Among 9 lanthanum-doped crystals, we look for one with a change in volume per atom of 4.42 % within 0.20 %. The change in volume per atom is calculated for one candidate at a time with r2SCAN in VASP.

The distance to the site's neighbours of each candidate is known from earlier calculations. The values are listed below.

| candidate | crystal structure | defect | mean distance to neighbours (Å) |
|---|---|---|---|
| LuVO4 | I4_1/a | La-doped, cell of 24 atoms | 2.460 |
| BaScGeH | P-6m2 | La-doped, cell of 32 atoms | 2.549 |
| ThPt2 | cubic Laves | La-doped, cell of 24 atoms | 3.275 |
| Ba2CaWS6 | I4/m | La-doped, cell of 30 atoms | 3.197 |
| Y2TaNbO8 | C2 | La-doped, cell of 24 atoms | 2.461 |
| BaAuAs | P6_3/mmc | La-doped, cell of 24 atoms | 3.395 |
| YMg | CsCl type | La-doped, cell of 32 atoms | 3.352 |
| SrGa2 | P6/mmm | La-doped, cell of 24 atoms | 3.404 |
| YC2 | I4/mmm | La-doped, cell of 24 atoms | 2.724 |

Among lanthanum-doped crystals, a larger distance to the site's neighbours mostly goes with a smaller change in volume per atom. This is known from earlier results. We use it to choose the next candidate.

For La-doped BaAuAs, the first candidate, the change in volume per atom is -1.96 %. The result is below the target. A smaller distance to the site's neighbours is chosen next: La-doped LuVO4, with 2.460 Å, which gives 4.34 %. This crystal meets the target within the tolerance. The search is complete.